**Selection of a crystal with a prescribed band gap from crystals that contain lithium**

This entry documents a search among 10 crystals that contain lithium for a band gap of 1.07 eV (tolerance 0.10 eV), evaluating candidates individually with MS2 in GPAW. The crystal structures were relaxed beforehand with PBE.

The candidates and their known mean atomic mass are as follows.

```
candidate       structure  mean atomic mass (u)
LiZnN        half-Heusler                    29
NaLiBrCl              R3m                    36
LiIn2Pd           Heusler                    86
Li6Br3N             Fm-3m                    30
SrLi2TaNbO7          I4mm                    41
Cs4LiAgBi2           C2/m                   133
LiHg            CsCl type                   104
LiIn2Ir           Heusler                   107
KLi4Ag3S4           P-43m                    43
LiGaS2              I-42d                    35
```

For crystals that contain lithium, earlier results indicate that mean atomic mass and band gap mostly move in opposite directions. Candidates with a higher mean atomic mass are therefore expected to have a smaller band gap.

1. KLi4Ag3S4 is taken first. Its band gap comes out as 1.19 eV.
2. The value is above the target. Next comes a crystal with a higher mean atomic mass: LiHg, at 104 u. Its result is 0.00 eV.
3. Too low, so the search moves to a lower mean atomic mass. LiIn2Pd, with 86 u, gives 0.00 eV.

After three runs, the search is complete and has not found the wanted crystal. The interval from 43 u to 86 u is where its mean atomic mass is expected to lie, judging by the results so far and the search rule, yet no remaining candidate falls inside it. The value closest to the aim of 1.07 eV was 1.19 eV, obtained for KLi4Ag3S4.